For PbTe (rock salt), the question is which strain along [001] under uniaxial stress yields a band gap of 1.594 eV, within 0.004 eV. The answer is sought through GLLB-SC calculations performed with GPAW 26.7.0. The structures used here are those obtained from an earlier relaxation with PBE. Calculations are available only at the following settings: -2, -1, 0, +1 and +2 %.

The first run, at 0 %, gives 1.567 eV. The first value lies below the target. To determine which way to proceed, a second calculation is made at -2 %, giving 1.471 eV. A straight line through the last two runs reaches the target at about +0.6 %. The nearest available setting, +1 %, gives 1.592 eV. The value is sufficiently close to the target of 1.594 eV, and the search is complete after three runs.